The question is which of 12 crystals of space group R-3m that contain silver has an elastic constant C44 of 32.64 GPa, within 2.00 GPa. The elastic constant C44 is calculated with MACE-MPA-0 in MACE, one candidate at a time.

Earlier calculations give the formation energy of each candidate, as listed in the table below.

| candidate | formation energy (eV/atom) |
|---|---|
| Co2Ag3 | 0.383 |
| Ag2ICl | -0.409 |
| CaAg4Sb2 | -0.277 |
| Li4AlAgPd2 | -0.363 |
| Na3AgO2 | -0.946 |
| Co4AgPd3 | 0.205 |
| Mg2ZnAg3 | -0.145 |
| AgAsS2 | -0.043 |
| CuAg | 0.129 |
| Li4AlAgPt2 | -0.465 |
| AgMo | 0.544 |
| Nb2Co3Ag | 0.167 |

For crystals of space group R-3m that contain silver, earlier results show that a higher formation energy mostly goes with a higher elastic constant C44, and this guides the choice. The calculation for AgAsS2, taken first, yields 15.06 GPa. The result is too low, which points to a higher formation energy. The next candidate is therefore Co2Ag3, with a formation energy of 0.383 eV/atom, and it gives 30.39 GPa. A linear estimate from the last two results places the target near a formation energy of 0.446 eV/atom. The closest remaining candidate is AgMo (0.544 eV/atom), which gives 33.81 GPa. This crystal is therefore the one sought, found after three runs.